**The strain along [100] under uniaxial stress required for a given volume per atom of Mn3CuAu2Sn2 (Amm2)**

The question considered here is at which strain along [100] under uniaxial stress the volume per atom of Mn3CuAu2Sn2 (Amm2) reaches 16.13 Å³, to within 0.01 Å³. It is answered by calculations with vdW-DF-C09 in SIESTA. The available settings are restricted to -1, 0, +1 and +2 %, and no intermediate values can be computed.

At 0 %, the starting point, the result is 16.06 Å³.

The next run uses +2 % and gives 16.19 Å³. This setting was chosen because the value so far was too low, and stretching a crystal usually gives it more volume.

On a linear estimate from the preceding two runs, the target should be met near +1.1 %. The next run is at +1 %, the nearest setting available, and gives 16.13 Å³.

This value lies within the tolerance, so no further runs are needed.